Finding the biaxial strain in the (0001) plane that gives AlCuO2 (R-3m) a target density

At which biaxial strain in the (0001) plane does the density of AlCuO2 (R-3m) come to 5.24 g/cm³, within 0.01 g/cm³? Calculations with PET-OMat-S in UPET answer this. The data set covers -3, -2, -1 and 0 % and no intermediate settings.

Starting at -1 % gives a value of 5.07 g/cm³. So far the result is too low, and stretching a crystal usually lowers its density. This points to -3 % as the next setting. It gives 5.25 g/cm³. This is within the tolerance, so the search ends here.